Screening crystals that contain magnesium for a crystal with a given band gap

We screen 11 crystals that contain magnesium for a band gap of 0.5 eV, allowing 0.1 eV, with sequential LAK calculations in VASP 6.6.1. A preceding relaxation with HSE06 provides the crystal structures used here. For every candidate, the mean atomic mass is already known and appears in the table below.

\begin{tabular}{lrr}
\hline
candidate & structure & mean atomic mass (u) \\
\hline
Mg3N2 & P6\_3/mmc & 20.2 \\
MgZn2P2 & P-3m1 & 43.4 \\
MgZn3Cd2S6 & P31m & 53.1 \\
MgAlNO & Pmc2\_1 & 20.3 \\
MgSn2Pb2Se5 & Imm2 & 107.1 \\
Mg5HgSe2S4 & P3m1 & 50.7 \\
MgGeSbAs & I2\_12\_12\_1 & 73.4 \\
MgGeAs2 & I-42d & 61.7 \\
MgHg2PbTe4 & R3m & 142.9 \\
MgSiP2 & I-42d & 28.6 \\
MgGeSb2 & I-42d & 85.1 \\
\hline
\end{tabular}

The choice of candidates follows a trend seen in earlier results for crystals that contain magnesium. In these, a higher mean atomic mass usually comes with a smaller band gap.

Our first calculation, for MgGeSb2, gives 0.9 eV. The result lies above the target, which points to MgSn2Pb2Se5 with its higher mean atomic mass of 107.1 u. It yields 0.5 eV. The crystal thus meets the target of 0.5 eV, and no further candidate is needed.